# Search among crystals of space group I-42m for a given volume per atom

Using r2SCAN in VASP 6.6.1, candidates from 9 crystals of space group I-42m are calculated one after another until one has a volume per atom of 20.56 Å³, within 0.70 Å³. Already available for all candidates is the mean atomic mass:

```
candidate   mean atomic mass (u)
BaCaRu2O6                   47.6
TiCu2HgS4                   63.0
VCu3O4                      38.2
Ga2HgS4                     66.9
CdAg2GeTe4                 113.9
CdCu2GeSe4                  78.5
CdCu2GeS4                   55.0
CdCu2GeTe4                 102.8
Be3HgO4                     36.5
```

Earlier results show a pattern for crystals of space group I-42m. Those with a higher mean atomic mass mostly also have a larger volume per atom, which guides the next pick. Ga2HgS4 is run first and yields 22.65 Å³. Too high, so next is TiCu2HgS4, with its lower mean atomic mass (63.0 u). It comes out at 20.20 Å³. This crystal is the one looked for, found after two runs.